For MgCd2Te2Se (Cm), the strain along [010] under uniaxial stress that gives a volume per atom of 31.83 Å³, within 0.02 Å³, is sought with PBEsol calculations in VASP 6.6.1. Only the settings -1.5, 0, +1.5 and +3 % are available for runs.

Run one: 0 %, with 31.69 Å³.

It is known that stretching a crystal usually gives it more volume. With the current value too low, the next setting is +1.5 %, giving 31.83 Å³. That meets the target of 31.83 Å³ within tolerance. The search stops here, after two runs.